Finding the biaxial strain in the (001) plane that gives Cd2SeS (P-4m2) a desired in-plane stress

At which biaxial strain in the (001) plane does the in-plane stress of Cd2SeS (P-4m2) come to 1.19 GPa, within 0.10 GPa? We settle this by calculations with PBEsol in VASP. Calculations are available only at the following settings: -3, -1.5, +1.5 and +3 %.

A first calculation at +1.5 % yields 0.66 GPa. The value so far is too low. Since more stretching needs more tensile stress, the next setting to try is +3 %, which gives 1.25 GPa. That is close enough to the target of 1.19 GPa, and the search stops.